The question is which of 11 crystals of space group P2_1 has a minimum direct gap of 3.01 eV, within 0.10 eV. To answer it, the minimum direct gap is calculated with PBE in the unnamed plane-wave code, one candidate after the other.

The formation energy of each candidate is known from earlier calculations and is listed below.

| candidate | formation energy (eV/atom) |
|---|---|
| GeSnO4 | −1.45 |
| SiGe | 0.02 |
| ZrHfO4 | −3.44 |
| TiSnO4 | −2.15 |
| ZrSnO4 | −2.23 |
| ZrSiN2O | −1.74 |
| SiGeN2O | −1.05 |
| TiSiN2O | −1.68 |
| YTaO4 | −3.18 |
| YInPb2Te5 | −0.64 |
| SiGeO4 | −2.18 |

For crystals of space group P2_1, earlier results suggest that the formation energy and the minimum direct gap tend to move in opposite directions. Candidates with a higher formation energy are therefore expected to have a smaller minimum direct gap. First in line is SiGe, with a calculated value of 0.60 eV. The value falls short of the target, so the next choice is ZrSnO4, whose formation energy is lower at −2.23 eV/atom. Its result is 2.96 eV. The result is close enough to 3.01 eV, so this crystal is the one the search was looking for.